### Tuning the ionisation energy of Sb2S3 (single layer) by biaxial strain in its plane

The search concerns Sb2S3 (single layer) and asks which biaxial strain in its plane brings its ionisation energy to 5.78 eV, within 0.01 eV. The answer is obtained from PBE calculations in VASP. Calculations are available only at 0, +0.8, +1.6 and +2.4 %.

Starting at 0 %, the calculation gives 5.66 eV. A value that is too low at the very edge of the range leaves only one direction open. Accordingly, +1.6 % is tried next, with a result of 5.74 eV. A straight line through the last two runs reaches the target at about +2.40 %. The nearest available setting lies at +2.4 %, where the result is 5.78 eV. The result meets the target of 5.78 eV within the tolerance, so the search stops after three runs.

The runs described above are listed below in the order in which they were carried out.

```
strain (%)  ionisation energy (eV)
0                             5.66
1.6                           5.74
2.4                           5.78
```